At which biaxial strain in the (0001) plane does SnPbO2 (R3m) attain an in-plane stress of -2.05 GPa, within a tolerance of 0.40 GPa? Calculations with r2SCAN in VASP are used to answer this. The set of admissible settings is restricted to -3, -1.5, +1.5 and +3 %.

An initial calculation at +3 % yields 2.90 GPa. With the value too high, the relation that more stretching needs more tensile stress determines the side on which to continue. The run at -1.5 % returns -2.04 GPa. This result is within the tolerance, and the search ends after two runs.